### Tuning the volume per atom of Li3Sb (I4/mmm) through the share of Sb replaced by As

We determine, through calculations with PBEsol in the unnamed code, the share of Sb replaced by As at which the volume per atom of Li3Sb (I4/mmm) equals 14.96 Å³ within 0.20 Å³. Runs were possible at 0, 33.3, 66.7 and 100 % and at no other settings, which limits the question to these points.

At 0 %, the initial run gives 17.07 Å³.

With the first run at a limit of the range and its value too high, the search could move in one direction only. It turned next to 33.3 %, and the result was 16.10 Å³.

A straight line through the last two runs reaches the target at about 72 %. The nearest available setting is 66.7 %, which gives 15.07 Å³.

The value is therefore acceptable, and the search concludes after three runs in total.

The table below lists every run described above, in the order in which it was made.

```
share replaced (%)	volume per atom (Å³)
0	17.07
33.3	16.10
66.7	15.07
```